PBEsol calculations in GPAW are used to find the pressure at which YInMoSnS8 (I-4m2) has a lattice parameter c of 7.80 Å, to within 0.01 Å. Calculations can be done at 0, 1.5, 3 and 4.5 GPa only.

At 1.5 GPa the calculation gives 7.85 Å.

The last result is too high, and pressure usually shortens the lattice parameters. The next run therefore uses 3 GPa and gives 7.81 Å. This meets the target within the tolerance, and no further runs are needed.